Among 16 crystals of the NiAs type, which one reaches a phonon-limited resistivity at 300 K of 41 μΩ cm within 1 μΩ cm? PBEsol calculations in the unnamed code test one candidate at a time. The following table lists the Fermi velocity for every candidate, taken from earlier calculations.

\begin{tabular}{lr}
\hline
candidate & mean Fermi velocity (×10⁵ m/s) \\
\hline
NbRh & 4.27 \\
LaI & 3.82 \\
ScSe & 3.73 \\
VP & 2.42 \\
IrSn & 8.04 \\
LaH & 3.31 \\
RhTe & 5.67 \\
WP & 7.08 \\
AuSn & 11.39 \\
ZrAs & 4.20 \\
VAs & 2.21 \\
NbN & 4.76 \\
TiS & 2.77 \\
ScS & 3.74 \\
LaS & 3.75 \\
AlRu & 5.75 \\
\hline
\end{tabular}

Among crystals of the NiAs type, a higher Fermi velocity has mostly gone with a lower phonon-limited resistivity at 300 K in earlier results, and the search uses this as a guide.

First comes NbRh. Its phonon-limited resistivity at 300 K is 30 μΩ cm. The result is too low. A crystal with a lower Fermi velocity follows, VAs at 2.21 ×10⁵ m/s, and gives 42 μΩ cm. This crystal meets the target of 41 μΩ cm within the tolerance and is the one that was looked for.